Using PBEsol in Quantum ESPRESSO 7.5, we determined the share of Ge replaced by Si required for the density of GeO2 (rutile) to equal 5.325 g/cm³ within 0.100 g/cm³. Runs are available at 0, 25, 50, 75 and 100 % and at no other settings.

We began at 0 %, which yielded 6.134 g/cm³. An extreme setting was used for the first run, and its value exceeded the target. The remaining candidates therefore all lay to one side of it. Moving to 25 % gave 5.728 g/cm³. The last two results, joined by a straight line, point to about 50 %. A calculation at the nearest available setting, 50 %, gave 5.275 g/cm³. With this value inside the tolerance, the search was concluded.